The aim is to find which of 8 crystals of space group P2_1/c that contain sulfur has a minimum direct gap of 2.18 eV, within 0.08 eV. The minimum direct gap is calculated for one candidate at a time with PBE in Quantum ESPRESSO. Known values of the mean atomic mass for all candidates are given in the table.

| candidate | mean atomic mass (u) |
|---|---|
| Li2SO4 | 15.71 |
| MgBeS4 | 26.93 |
| CaBeS4 | 29.56 |
| SrBeS4 | 37.48 |
| SnPS3 | 49.17 |
| LaAgTeS | 101.61 |
| K3GaS3 | 40.46 |
| BaBeS4 | 45.76 |

Among crystals of space group P2_1/c that contain sulfur, earlier calculations indicate that those with a higher mean atomic mass generally have a smaller minimum direct gap, and the selection was made on this basis.

The first calculation, for Li2SO4, yields a minimum direct gap of 6.09 eV.

To lower the result, a candidate with a higher mean atomic mass is selected: SnPS3 (49.17 u), giving 1.89 eV.

A linear estimate based on the two most recent results suggests a mean atomic mass near 46.86 u. Calculated next is BaBeS4, the nearest remaining at 45.76 u, giving 0.85 eV.

The calculation for BaBeS4 moved the result away from the target, in contradiction to the rule of thumb. The mean atomic mass alone does not decide the outcome, and further candidates are calculated. To raise the result, a candidate with a lower mean atomic mass is selected: MgBeS4 (26.93 u), giving 2.11 eV.

As the result lies within the tolerance, the search ended with this crystal.